The aim was to find which of 14 crystals of four elements had an electronic permittivity of 2.5, within 0.2. The electronic permittivity was calculated with PBEsol in the unnamed code, one candidate at a time.

Values of the band gap, taken from earlier calculations, were available for all candidates and are listed below.

| candidate | band gap (eV) |
|---|---|
| Sr4SnPbO8 (C2/m) | 2.072 |
| Zn3Be2CdTe6 (P1) | 1.656 |
| Zn4Si3GeO12 (R3) | 3.082 |
| BaTiAl2O6 (R32) | 1.613 |
| ZrTiCo2P2 (P-4m2) | 1.162 |
| Sc2SiSnO7 (Cm) | 3.971 |
| Mg4HfSiO8 (F-43m) | 4.257 |
| Bi4IBr3O4 (Pm) | 2.193 |
| BaSrPbF6 (P3m1) | 4.766 |
| Ba2HfTiO6 (Amm2) | 2.838 |
| KLiTa2O6 (Fm-3m) | 2.232 |
| La4TeSO4 (Cmmm) | 2.332 |
| Na3LiH8N4 (C2) | 2.041 |
| Y2ScAu3O6 (C2/m) | 2.277 |

Earlier results for crystals of four elements had shown that those with a larger band gap mostly had a lower electronic permittivity. This guided the choice of candidates. The first candidate was Zn3Be2CdTe6, with an electronic permittivity of 8.5. This was too high, so a crystal with a larger band gap came next: Zn4Si3GeO12, with 3.082 eV. It gave 4.2. From the last two results, a straight line gave a band gap of roughly 3.646 eV for the target. Sc2SiSnO7, with 3.971 eV, was nearest among those left and gave 3.8. The value lay above the target. Mg4HfSiO8, with a larger band gap of 4.257 eV, was calculated next and gave 3.4. Since the value was above the target, the search moved to a larger band gap with BaSrPbF6, at 4.766 eV, which gave 2.7. The result matched the target of 2.5 within the tolerance, so this crystal was the one sought.